# A target density in crystals of space group P3m1 that contain carbon

The goal: among 10 crystals of space group P3m1 that contain carbon, find a density of 8.446 g/cm³. Within 0.200 g/cm³ is fine. The density comes from rev-vdW-DF2, run in VASP, candidate by candidate. We don't have to calculate the mean atomic mass. It's already known for every candidate:

| candidate | mean atomic mass (u) |
|---|---|
| SiPb3C2 | 112.28 |
| SiGe3C2 | 45.00 |
| Si4GeSnC4 | 35.17 |
| SiSn3C2 | 68.04 |
| VGeSnC | 63.57 |
| SnAs2Se5C | 75.05 |
| Si5GeSnC5 | 32.65 |
| Si3Sn2C | 55.61 |
| HfSi5SnC5 | 41.47 |
| Mo3Sn2Pb2C3 | 97.57 |

In crystals of space group P3m1 that contain carbon, earlier results link the two. A higher mean atomic mass mostly means a higher density. We let that steer the choice. First candidate: SiPb3C2. Result: 8.997 g/cm³. Above target. Next is Mo3Sn2Pb2C3, whose mean atomic mass is lower, at 97.57 u. We get 8.386 g/cm³. That matches 8.446 g/cm³. This is the one. It took two runs.